Finding the pressure that gives Cu2ZnSnS4 (I-4) the wanted band gap

Here we search for the pressure at which the band gap of Cu2ZnSnS4 (I-4) equals 0.58 eV to within 0.01 eV, using r2SCAN in the unnamed plane-wave code. We can only run the calculation at 0, 0.3, 0.7, 1.5, 3 and 5 GPa.

At 0 GPa, the first run gives 0.47 eV. A first run at the outermost setting gave a value that was too low. The only way to go from there is toward the other end, so we tried 0.3 GPa next and got 0.49 eV. Drawing a straight line through the last two results puts the target at about 1.65 GPa. We run at 1.5 GPa, the closest setting available, and get 0.53 eV. Following a straight line through the last two runs, the target falls at about 3.00 GPa. So the next run is at 3 GPa, the nearest available setting, giving 0.58 eV. This is close enough to the target of 0.58 eV, and the search ends after four runs.